Which of these 14 crystals that contain antimony has a shear modulus of 24.55 GPa, within 1.00 GPa? The shear modulus is calculated with PBEsol in VASP, one candidate at a time.

The mean nearest-neighbour distance of each candidate comes from earlier calculations and is collected in the following table.

```
candidate,mean nearest-neighbour distance (Å)
CsMgSb (P4/nmm),3.22
Al2SbP (P4/mmm),2.70
In3SbAs2 (Imm2),2.66
AlGa4Sb5 (I-4m2),2.65
VRuSb (half-Heusler),2.59
Al3GaSb4 (P-43m),2.66
BiSb (R3m),3.00
Ga4Sb2AsP (P3m1),2.49
Ba2Ca2BiSbS (I4mm),2.99
B6SbP5 (P31m),1.98
ZnAlSbS (R3m),2.42
Ga4SbN3 (P6_3mc),2.06
Al4SbAs2P (P-42m),2.45
Al2BSbP2 (P3m1),2.22
```

For crystals that contain antimony, earlier results point to a simple pattern: the mean nearest-neighbour distance and the shear modulus tend to move in opposite directions. A larger mean nearest-neighbour distance mostly means a lower shear modulus, and the choice follows from that. A first calculation for B6SbP5 yields a shear modulus of 145.53 GPa. That is above the target. Next comes CsMgSb, with a larger mean nearest-neighbour distance of 3.22 Å, and it gives 12.50 GPa. A linear estimate from the last two results points to a mean nearest-neighbour distance of about 3.11 Å. BiSb, at 3.00 Å, is the nearest of those left, and its result is 23.05 GPa. The last two results, joined by a straight line, suggest a mean nearest-neighbour distance of about 2.97 Å. Next is therefore Ba2Ca2BiSbS, at 2.99 Å, the nearest remaining candidate, giving 23.88 GPa. That is close enough to 24.55 GPa, which makes this the crystal the search was after.